## Which of the crystals that contain zirconium meets a target formation energy

Target: a formation energy of -0.65 eV/atom, within 0.03 eV/atom. Candidates: 10 crystals that contain zirconium. Method: PBE in VASP, one calculation per candidate.

The mean atomic mass of each candidate is already known and is listed below.

| candidate | mean atomic mass (u) |
|---|---|
| Zr2V12Fe5 (R-3m) | 56.5 |
| Zr2VPd3Si3 (Amm2) | 70.8 |
| Zr2NbCN2 (P-3m1) | 52.6 |
| Zr2Ag (Cmcm) | 96.8 |
| ZrRu2W (P4/mmm) | 119.3 |
| Sc2Zr2Ni4Si7 (I4/mmm) | 46.9 |
| Zr10Al3Sb3 (P-62m) | 84.9 |
| Zr4CoP (P4/mcc) | 75.8 |
| ZrHfMo4 (F-43m) | 108.9 |
| Zr3V2GaSn3 (P6_3/mcm) | 89.0 |

Previous results for crystals that contain zirconium point to a simple pattern. Where the mean atomic mass is higher, the formation energy is mostly higher as well, and the search follows that.

1. The search opens with Zr2VPd3Si3, and the result is -0.80 eV/atom.
2. That is too low, so a crystal with a higher mean atomic mass is next: Zr4CoP, whose mean atomic mass is 75.8 u. It gives -0.64 eV/atom.

That matches -0.65 eV/atom closely enough, so this crystal is the one.